# The substitution energy of aluminium-doped crystals that contain nitrogen and a search for a chosen value

In this part I wanted to find out which of 8 aluminium-doped crystals that contain nitrogen has a substitution energy of -2.319 eV, within 0.200 eV. I calculated the substitution energy for one candidate at a time with PET-MAD-S 1.6 in UPET. The table below lists the distance to the site's neighbours of each candidate, taken from earlier calculations.

\begin{tabular}{lrrr}
\hline
candidate & crystal structure & defect & mean distance to neighbours (Å) \\
\hline
Sc3InN4 & Cmmm & Al-doped, cell of 32 atoms & 2.1505 \\
Ga2InN3 & R3 & Al-doped, cell of 24 atoms & 1.8961 \\
ScInN2 & R-3m & Al-doped, cell of 28 atoms & 2.1430 \\
YSc2N3 & Immm & Al-doped, cell of 30 atoms & 2.2122 \\
Si2GeN4 & Imma & Al-doped, cell of 28 atoms & 1.9554 \\
YSc5N6 & P-3m1 & Al-doped, cell of 36 atoms & 2.1614 \\
ZnSiN2 & R3m & Al-doped, cell of 28 atoms & 1.7913 \\
NbN & NiAs type & Al-doped, cell of 36 atoms & 2.1642 \\
\hline
\end{tabular}

Since earlier results for aluminium-doped crystals that contain nitrogen show that a larger distance to the site's neighbours mostly means a higher substitution energy, I used the distance to the site's neighbours to decide where to look next.

I started with Al-doped YSc2N3, which gave 2.591 eV.

Since the result was above the target, I moved to a smaller distance to the site's neighbours and tried Al-doped Ga2InN3 (1.8961 Å), which gave -3.334 eV.

A straight line through the last two results puts the target at a distance to the site's neighbours of about 1.9503 Å. Of the candidates left, Al-doped Si2GeN4 (1.9554 Å) comes nearest, and it gave -2.196 eV.

This crystal is the one I was looking for, so the search ended there.